From 9 crystals of space group P-6m2, find one with a minimum direct gap of 1.53 eV, to within 0.04 eV. Candidates are calculated singly with LDA in PySCF. All structures come from an earlier relaxation with PBE+D3(BJ), a different method. Already available for every candidate is its mean atomic mass:

| candidate | mean atomic mass (u) |
|---|---|
| WMoS4 | 68.01 |
| In2SeS | 85.17 |
| AlBP2 | 24.93 |
| WMo3S8 | 60.68 |
| Al2SeS | 41.25 |
| WMoTe2Se2 | 115.49 |
| Ga2SeS | 62.62 |
| WMoTe2S2 | 99.85 |
| WMoSe4 | 99.28 |

Guide for the choice: in earlier results for crystals of space group P-6m2, the minimum direct gap is mostly smaller where the mean atomic mass is higher. The search begins with WMoTe2Se2, which gives 0.50 eV. To bring the value up, WMoS4 is taken next, since its mean atomic mass is lower (68.01 u). The result is 1.51 eV. The search therefore ends here, after two runs, with the crystal that reaches 1.53 eV.